Using PET-MAD-S 1.6 in UPET 0.3.1, candidates from 13 crystals that contain barium are calculated one after another to find a mean nearest-neighbour distance of 2.7886 Å, within 0.0400 Å.

Already known for all candidates, the mean atomic mass is listed below.

| candidate | structure | mean atomic mass (u) |
|---|---|---|
| BaRh2P2 | I4/mmm | 81.02 |
| Ba3CaCl4F4 | I4mm | 55.82 |
| BaCdF4 | R-3m | 54.29 |
| Ba3SrSi8 | R32 | 60.36 |
| Ba3Sn2Te7 | I4/mmm | 128.55 |
| Ba2Tl2CuO6 | Cmce | 76.63 |
| Ba4Nb2O9 | P6_3/m | 58.61 |
| Ba2VSbN4 | P4mm | 62.92 |
| BaRh2Sb2 | I4/mmm | 117.33 |
| Ba2SrSO6 | Fm-3m | 49.03 |
| BaSrMg4As4 | P-3m1 | 62.19 |
| BaSn2Sb2 | P-3m1 | 123.65 |
| Ba2CaCl6 | I4/mmm | 58.60 |

Earlier results for crystals that contain barium show that those with a higher mean atomic mass mostly have a larger mean nearest-neighbour distance, and this guides the choice.

For Ba3SrSi8, the first candidate, the mean nearest-neighbour distance comes out as 2.7342 Å.

Too low. Next comes BaSrMg4As4, whose mean atomic mass is higher, at 62.19 u, and its result is 2.8093 Å.

This crystal is the one the search was looking for, found after two runs.